Search among crystals of four elements for a crystal with a set Debye temperature

Among 9 crystals of four elements, a crystal with a Debye temperature of 222 K, within 10 K, is sought. Candidates are calculated one after the other with AM05 in VASP. For all candidates, the mean atomic mass is known in advance. The values are given in the following table.

<table>
<tr><th>candidate</th><th>mean atomic mass (u)</th></tr>
<tr><td>Ca3Ag3AsP2 (P-62m)</td><td>64.5</td></tr>
<tr><td>Cs2YAgI6 (Fm-3m)</td><td>122.4</td></tr>
<tr><td>Sr2TiPbO6 (P4/mmm)</td><td>52.6</td></tr>
<tr><td>GaInCu2O4 (P-3m1)</td><td>47.0</td></tr>
<tr><td>Mg2AlCuSe4 (I-42m)</td><td>56.9</td></tr>
<tr><td>Ba2TiSnO6 (Fm-3m)</td><td>53.7</td></tr>
<tr><td>ScGaCu2O4 (P-3m1)</td><td>38.2</td></tr>
<tr><td>Cd2PbSe2S (P-3m1)</td><td>103.7</td></tr>
<tr><td>Cs2YAgCl6 (Fm-3m)</td><td>67.5</td></tr>
</table>

Earlier results for crystals of four elements show that those with a higher mean atomic mass mostly have a lower Debye temperature. This trend is used to guide the choice of candidates.

A first calculation was made for ScGaCu2O4, giving 450 K. Since the result was too high, Ca3Ag3AsP2 was chosen next for its higher mean atomic mass of 64.5 u. A value of 355 K was obtained. Drawing a straight line through the last two results gives a mean atomic mass of about 101.3 u for the target. Among those left, Cd2PbSe2S (103.7 u) is nearest, and it yielded 224 K. The target of 222 K is met by this crystal, so the search is ended here.